Target: a mean nearest-neighbour distance of 3.2777 Å for PbI2 (single layer), with a tolerance of 0.0010 Å. The setting to vary is the biaxial strain in its plane, and the calculations use PBE in GPAW. Only the settings -1, 0, +1 and +2 % are available, so the search is limited to these values.

The first run, at +2 %, gives 3.2899 Å. Our value is too high, and stretching a crystal usually moves its atoms apart. The search therefore moves to 0 %, where we get 3.2746 Å. With 0 % and +2 % on either side of the target, we try +1 % in between and get 3.2821 Å. The target of 3.2777 Å lies between the results for 0 % and +1 %, which are neighbouring settings, but neither result is within the tolerance. The closest is 0 %, with 3.2746 Å. A straight line between the two results reaches the target at about +0.4 %.